Films that contain aluminium selected by their electron affinity

Using PBE+D3(BJ) in CP2K 2026.2, we calculate the electron affinity of 13 films that contain aluminium one at a time until one reaches 4.783 eV, within 0.060 eV. Before these calculations, the crystal structures had been relaxed with PBE.

The band gap of every candidate is already known from earlier calculations and is collected below.

```
candidate           crystal structure                    film  band gap (eV)
Al4GaP5(11-20)                    R3m                   5.8 Å           0.48
Al3B3AsN5(11-20)                    –  9 Å, As at the surface           1.46
AlGaO3(11-20)                     R-3                   4.9 Å           1.94
AlInAsP(11-20)                    R3m                   6.2 Å           0.52
Al3Ga2SbAs4(11-20)                R3m                   6.2 Å           0.28
AlGa2SbAs2(100)                 I-4m2                   8.4 Å           0.80
LiAlO2(11-20)                    R-3m                   7.1 Å           3.26
AlSb(11-20)                  wurtzite                   6.6 Å           0.56
Al2AsP(11-20)                     R3m                   6.0 Å           0.32
Al3Ga2Sb5(010)                     Cm                   8.8 Å           0.77
GaAlAs2(11-20)                    R3m                   8.1 Å           1.12
AlInSbN(11-20)                    R3m                   3.9 Å           1.47
Al3B3PN5(11-20)                     –   9 Å, P at the surface           1.71
```

For films that contain aluminium, earlier results indicate that the electron affinity is mostly smaller where the band gap is larger. This relation helps in choosing which candidate to try.

The search starts with LiAlO2(11-20), whose electron affinity is found to be 2.400 eV. Since the value is too low, we move to a crystal with a smaller band gap, namely Al3Ga2Sb5(010) at 0.77 eV. Its result is 4.018 eV. As the value is too low, the next candidate should have a smaller band gap. For Al3Ga2SbAs4(11-20), with 0.28 eV, the calculation gives 4.741 eV. This crystal is therefore the one being looked for, and the search stops.